Take AlGa2InO6 (Cm). We change its biaxial strain in the (001) plane until the density is 5.32 g/cm³, within 0.01 g/cm³. The calculations are PBE, done in VASP. Nothing between the listed points is computed. The available settings are 0, +0.5, +1 and +1.5 %.

The first run is at 0 %. It gives 5.40 g/cm³. Right now we are too high. From physics, stretching a crystal usually lowers its density. So the next run should use +1 %. That run gives 5.32 g/cm³. That result falls inside the tolerance. The search ends here, with two runs in total.